For AlCuGeSe4 (I-4), the biaxial strain in the (100) plane is sought at which the volume per atom equals 22.971 Å³ to within 0.050 Å³. The runs were made in GPAW with PBEsol. Calculations can be carried out only at the following settings: -2, -1, 0, +1 and +2 %.

A first run was made at 0 %, giving 22.716 Å³.

The result so far is too low. Given that stretching a crystal usually gives it more volume, the appropriate next setting is +1 %, and the value obtained with it is 22.942 Å³.

At +1 %, a value of 22.942 Å³ was found, which meets the target of 22.971 Å³. The search took two runs.